I look among 9 crystals of space group Cmmm that contain oxygen for one with a density of 6.07 g/cm³ within 0.04 g/cm³, calculating each candidate in turn with PET-OMat-S in UPET 0.3.1.

The mean atomic mass of each candidate is already known and is listed below.

| candidate | mean atomic mass (u) |
|---|---|
| La2YAl3O9 | 39 |
| Ti3TaO8 | 38 |
| SrCo2O3 | 42 |
| SrYCoO4 | 43 |
| La2YTaO7 | 60 |
| InMoO4 | 46 |
| Sb3O7F | 45 |
| MgTa2O6 | 54 |
| MoSnO4 | 46 |

I chose candidates with this in mind: among crystals of space group Cmmm that contain oxygen, earlier results show that the density is mostly higher where the mean atomic mass is higher.

1. Ti3TaO8 comes first, and its density is 5.65 g/cm³.
2. Since the value is below the target, I choose SrCo2O3, whose mean atomic mass is higher at 42 u. Its result is 5.12 g/cm³.
3. Contrary to the rule of thumb, SrCo2O3 took the value further from the target. The mean atomic mass clearly does not decide everything, and I go on. To bring the value up, I pick InMoO4, with a higher mean atomic mass (46 u), and get 6.10 g/cm³.

With this result, the search is complete. This is the crystal I was after.